For V12AlSn3 (Pmmm), the question is which pressure brings the volume per atom to 14.139 Å³, within 0.070 Å³. This is answered by calculations with PBE in VASP 6.6.1. Runs are limited to 0, 5, 10 and 20 GPa, and no intermediate settings are available.

At 5 GPa, the starting point, the result is 14.519 Å³. Physically, pressure lowers the volume per atom. As the value so far is too high, the next run was made with 10 GPa, which yields 14.145 Å³. The target value is thus reached within the tolerance, and the search ends at this point.